The aim is to find, among 13 crystals that contain sulfur, one with an effective hole mass of 0.467 mₑ (tolerance 0.010 mₑ). Each candidate is calculated in turn with r2SCAN in VASP 6.6.1. Earlier calculations give the minimum direct gap of each candidate:

```json
[
  {"candidate": "Cd4Hg2SeS5 (P3m1)", "minimum direct gap (eV)": 0.3},
  {"candidate": "VCu3Se2S2 (Cmm2)", "minimum direct gap (eV)": 1.4},
  {"candidate": "ZnCd5SeS5 (Cm)", "minimum direct gap (eV)": 1.5},
  {"candidate": "MgCd5SeS5 (P31m)", "minimum direct gap (eV)": 1.8},
  {"candidate": "Cd6TeS5 (C2)", "minimum direct gap (eV)": 1.3},
  {"candidate": "CaZnHgS3 (P3m1)", "minimum direct gap (eV)": 1.2},
  {"candidate": "Mg3Hg3SeS5 (P3m1)", "minimum direct gap (eV)": 0.5},
  {"candidate": "YTaS4 (C2/c)", "minimum direct gap (eV)": 1.0},
  {"candidate": "Zn4CdSe3S2 (R3m)", "minimum direct gap (eV)": 1.8},
  {"candidate": "Cd5HgSe3S3 (P3m1)", "minimum direct gap (eV)": 0.7},
  {"candidate": "MgCd3S4 (Amm2)", "minimum direct gap (eV)": 2.0},
  {"candidate": "Ag6AsPS6 (R3)", "minimum direct gap (eV)": 1.9},
  {"candidate": "Zn4CdS5 (P3m1)", "minimum direct gap (eV)": 1.9}
]
```

Following earlier results for crystals that contain sulfur, in which a larger minimum direct gap mostly came with a larger effective hole mass, the choice is made accordingly.

1. The search begins with Cd6TeS5, at 0.342 mₑ.
2. Below the target, hence MgCd5SeS5 next, whose minimum direct gap of 1.8 eV is larger. Result: 0.469 mₑ.

That matches 0.467 mₑ within tolerance, and this crystal is the one looked for, found after two runs.